For Ba2TiSnO6 (P4mm), I need the biaxial strain in the (001) plane that brings the mean nearest-neighbour distance to 2.1619 Å, within 0.0020 Å. The runs use PBE in VASP 6.6.1. The available settings are -2, -1, 0, +1 and +2 %, and nothing in between.

The first run, at 0 %, gives 2.1576 Å. I need to correct a value that is too low. Given that stretching a crystal usually moves its atoms apart, the setting to try is +1 %. It yields 2.1631 Å. That is within the tolerance, so I stop here.